We want the biaxial strain in the (0001) plane at which TiFe2BiO6 (R3) has a volume per atom of 11.190 Å³, give or take 0.010 Å³. The runs below use PBEsol in VASP. For this one, runs can be done at -1, 0, +1 and +2 % and nowhere in between.

At 0 % the result is 11.268 Å³. The value so far is too high. Since stretching a crystal usually gives it more volume, the next setting to try is -1 %, and that gives 11.190 Å³. That is within the tolerance, so the search stops here.